Calculations with PBEsol, run in the unnamed code, are used here to find the share of Se replaced by Te that brings the maximum zone-centre vibration frequency of HfSeS (single layer) to 307.5 cm⁻¹ within 0.7 cm⁻¹. Not every setting is open to calculation. Runs can be carried out at 0, 25, 50, 75 and 100 % only.

At 75 %, the starting point, the result is 299.8 cm⁻¹.
The value is below the target. With a single point the direction is unclear, so the next run is at 25 %, giving 303.5 cm⁻¹.
That was a move in the right direction, only too short. A run further on, at 0 %, yields 307.6 cm⁻¹.
That meets the target: at 0 %, the value is 307.6 cm⁻¹, after three runs in all.
Strictly, interpolation between the runs suggests 307.5 cm⁻¹ is hit at about 0.6 %.